**Progress on finding a wanted formation energy among crystals that contain bismuth**

We search 12 crystals that contain bismuth for one with a formation energy of -0.6147 eV/atom, within 0.0600 eV/atom, and calculate the formation energy with r2SCAN in the unnamed code for one candidate at a time.

Earlier calculations provide the mean nearest-neighbour distance of each candidate, listed below.

| candidate | mean nearest-neighbour distance (Å) |
|---|---|
| In2AgBiSe2 (I-4m2) | 2.7028 |
| LaNi2SiBi (I4mm) | 2.5254 |
| AgBiO2 (P4mm) | 2.2622 |
| Na3Bi (P6_3/mmc) | 3.1730 |
| TaSn2BiO6 (Amm2) | 2.0317 |
| TlBiS2 (P-6m2) | 2.8463 |
| Sn2Bi2O7 (Fd-3m) | 2.1296 |
| KBiO2 (R-3m) | 2.5182 |
| TiPbBi2O6 (Pmm2) | 2.0701 |
| LaBiTe2O (P4/nmm) | 2.7384 |
| Tl6BiSb5 (P-4m2) | 2.9101 |
| InBiO3 (R3c) | 2.1511 |

For crystals that contain bismuth, earlier results show that the formation energy mostly rises with the mean nearest-neighbour distance, with a larger mean nearest-neighbour distance giving a higher formation energy. This steers the search. First we calculate TiPbBi2O6 and obtain -1.7504 eV/atom. The result is too low, so we move to a crystal with a larger mean nearest-neighbour distance: In2AgBiSe2, with 2.7028 Å. It gives -0.3242 eV/atom. By linear estimate from the last two results, the target lies near a mean nearest-neighbour distance of 2.5739 Å. The closest remaining candidate, LaNi2SiBi at 2.5254 Å, gives -0.5803 eV/atom. The result identifies this crystal as the one sought, which completes the search.